The task was to identify which of 13 crystals that contain magnesium has a band gap of 1.1 eV within 0.1 eV. The band gap was computed successively for individual candidates with PBE in SIESTA.

The mean nearest-neighbour distance of each candidate, known from earlier calculations, is listed in the following table.

<table>
<tr><th>candidate</th><th>mean nearest-neighbour distance (Å)</th></tr>
<tr><td>Mg2Sn (antifluorite)</td><td>2.955</td></tr>
<tr><td>MgPt2 (cubic Laves)</td><td>2.805</td></tr>
<tr><td>MgRuP2 (R3m)</td><td>2.331</td></tr>
<tr><td>MgCdNF (P3m1)</td><td>2.089</td></tr>
<tr><td>MgCdO2 (Cm)</td><td>2.063</td></tr>
<tr><td>Mg2HfSnO6 (P4/mmm)</td><td>2.193</td></tr>
<tr><td>BaMgFeH6 (F-43m)</td><td>1.827</td></tr>
<tr><td>MgSe (zinc blende)</td><td>2.619</td></tr>
<tr><td>MgZnW2O8 (P2)</td><td>1.894</td></tr>
<tr><td>MgInTe2I (P2/m)</td><td>2.915</td></tr>
<tr><td>Mg4Te2SeS (R3m)</td><td>2.630</td></tr>
<tr><td>MgMoPb2O6 (I4/m)</td><td>2.103</td></tr>
<tr><td>Mg4SiGeO8 (F-43m)</td><td>1.845</td></tr>
</table>

Earlier results establish a tendency within crystals that contain magnesium: those with a larger mean nearest-neighbour distance mostly have a smaller band gap. The candidates were chosen with this in mind.

1. We began with Mg2HfSnO6, for which the band gap is 0.7 eV.
2. The value lies below the target. The next candidate, MgCdO2, has a smaller mean nearest-neighbour distance of 2.063 Å and gives 1.0 eV.

With the tolerance met, this crystal is identified as the one sought.